Locating a wanted ionisation energy among films that contain silicon

To find an ionisation energy of 4.837 eV, within 0.100 eV, among 14 films that contain silicon, we evaluate the candidates one at a time with LDA in SIESTA. A prior relaxation with PBE supplies the crystal structures for these calculations.

For each candidate, earlier calculations already provide the band gap. The following table summarises these values.

| candidate | crystal structure | film | band gap (eV) |
|---|---|---|---|
| Si7Ge(010) | Cmm2 | 19.0 Å, H-capped | 0.365 |
| Si3GeC2(100) | C2 | 10.2 Å | 0.197 |
| Si2Ge3Sn(11-20) | P3m1 | 4.1 Å, H-capped | 1.905 |
| Si2N2O(010) | Cmc2_1 | 8.3 Å | 2.833 |
| CdSiO3(100) | C2/m | 13.5 Å | 1.985 |
| Si2Ge2SnC(010) | Cm | 7.4 Å | 0.259 |
| ZrSiO4(001) | I4_1/a | 5.3 Å | 3.920 |
| SiGe(11-20) | P3m1 | 5.9 Å, H-capped | 1.456 |
| FeSiO3(001) | C2/c | 5.0 Å | 0.300 |
| SiGe5(11-20) | P3m1 | 8.1 Å, H-capped | 1.008 |
| MgSiN2(010) | Pna2_1 | 9.7 Å | 2.941 |
| Si3Sn(11-20) | R3m | 6.1 Å, H-capped | 1.399 |
| SiGe4(001) | C2/m | 5.5 Å, H-capped | 2.072 |
| SiO2(0001) | P3_221 | 5.5 Å | 3.484 |

Earlier results indicate that, within films that contain silicon, the ionisation energy is mostly higher where the band gap is larger. This trend guides the selection.

The first candidate is Si7Ge(010), and its ionisation energy is 4.519 eV.

That is too low, so the next candidate has a larger band gap: SiGe5(11-20), at 1.008 eV. It gives 4.597 eV.

The last two results, joined by a straight line, reach the target at a band gap of about 2.986 eV. Next comes MgSiN2(010), the closest left at 2.941 eV, which gives 5.609 eV.

A linear estimate calls for a band gap of about 1.466 eV. The nearest candidate still untried is SiGe(11-20), at 1.456 eV, and its result is 4.809 eV.

This meets the target of 4.837 eV, so this crystal is the one sought.